The question was at which strain along [100] under uniaxial stress the minimum direct gap of Al2SbAs (P-4m2) reached 1.413 eV, within 0.010 eV. We answered it with HSE06 calculations in VASP 6.6.1. A prior relaxation with PBEsol supplied the crystal structures. Runs were possible only at -3, -2, -1 and 0 %.

A first run at -3 % came out at 1.203 eV.

The first run had used the setting at one end of the range. Its result was too low. Only settings on one side were left. The next was -2 %. It gave 1.288 eV.

The direction was right and the step too short. So we tried 0 %, further on. The value was 1.407 eV.

The result was close enough to the target of 1.413 eV. The search ended after three runs.